For CaCl2 (fluorite), the thickness of a film with (110) faces is sought at which the electron affinity equals 1.70 eV within 0.01 eV. The search uses PBE as implemented in VASP. Each structure had already been relaxed with PBEsol, and these calculations were performed on the resulting geometries. The available runs are restricted to 4.7, 7, 9.4 and 11.7 Å.

At 4.7 Å, the starting point, the result is 1.87 eV. The first run was made at one end of the range of settings, and its value came out too high. Only settings on one side of it therefore remain, so 7 Å was run next, giving 1.69 eV. This is within tolerance of the target, so the search ends here.